We want to know the biaxial strain in the (0001) plane for which the minimum direct gap of NaScO2 (R-3m) comes to 6.97 eV within 0.03 eV. Calculations with G0W0@PBEsol, carried out in VASP 6.6.1, will tell us. The structures entering these calculations come from an earlier relaxation with PBEsol. Only -1.5, 0, +1.5 and +3 % are available as settings for the runs, and any answer must be chosen from among them.

Our first run is at +1.5 %, and it comes out at 6.79 eV.

Because the result is too low and a single run says nothing about the direction, we add a run at 0 %. The result is 6.96 eV. This result is within the tolerance, which completes the search.